So for KI (rock salt), we're looking for the share of K replaced by Rb where the maximum zone-centre vibration frequency comes out at 72.8 cm⁻¹, within 1.0 cm⁻¹. The runs are PET-OMAD-S, done in UPET 0.3.1. Runs are possible at 0, 25, 75 and 100 %. That's the full list.

We start at 75 %. That gives 77.9 cm⁻¹. We're above the target. Which way to move? One run can't say. So we try 0 %, and get 100.7 cm⁻¹. Draw a straight line through the last two runs. It hits the target at about 92 %. The nearest setting we can use is 100 %. There we get 73.5 cm⁻¹. That is inside the tolerance. We end the search after three runs.